**Finding a target mean nearest-neighbour distance among crystals that contain oxygen**

Among 10 crystals that contain oxygen, which one has a mean nearest-neighbour distance of 2.305 Å to within 0.020 Å? We calculate the mean nearest-neighbour distance with PW91 in SIESTA, taking one candidate at a time. Before the search begins, the mean atomic mass is known for all candidates. The values are listed below.

```
candidate    structure  mean atomic mass (u)
SnO2            P6_222                    50
Lu2YAlO6           R32                    56
NaLiNb2O6           R3                    31
CdSn3O4             Cm                    67
Re2MoO9           Cmmm                    51
TaVO5           Pmc2_1                    45
BaSrHfTiO6       F-43m                    55
Si2GeO6           C222                    25
Ba2Au3Sb3O8        R32                    85
MgZnO2              C2                    30
```

To guide the choice, we rely on earlier results for crystals that contain oxygen: in these, a higher mean atomic mass is mostly found together with a larger mean nearest-neighbour distance.

The search opens with BaSrHfTiO6, which gives 2.178 Å.

To raise the value, the next candidate is Lu2YAlO6, with a higher mean atomic mass, namely 56 u. Its result is 1.992 Å.

Here the rule of thumb fails, since Lu2YAlO6 lies further from the target than before. Other factors besides the mean atomic mass play a part, and the search continues. We are below the target, so a crystal with a higher mean atomic mass comes next. For Ba2Au3Sb3O8, with 85 u, the value is 2.314 Å.

This value lies within the tolerance of the target, so this crystal is the one we were looking for.